### Adjusting biaxial strain in its plane to obtain a given film height for WMoS4 (single layer)

I want to find the biaxial strain in its plane at which WMoS4 (single layer) has a film height of 3.158 Å, within 0.004 Å. For this, I run GFN1-xTB calculations in tblite 0.8.0. The set of settings I can compute is fixed to -2, -1, 0, +1 and +2 %, and no other setting can be checked.

Run 1 is at 0 %. It gives 3.134 Å.

The value is below the target, and one run does not show the direction. A second run at -2 % gives 3.178 Å.

From a straight line through the last two results, I expect the target near -1.1 %. At -1 %, the nearest setting I can use, the result is 3.156 Å.

That meets the target of 3.158 Å within the tolerance, and the search ends after three runs.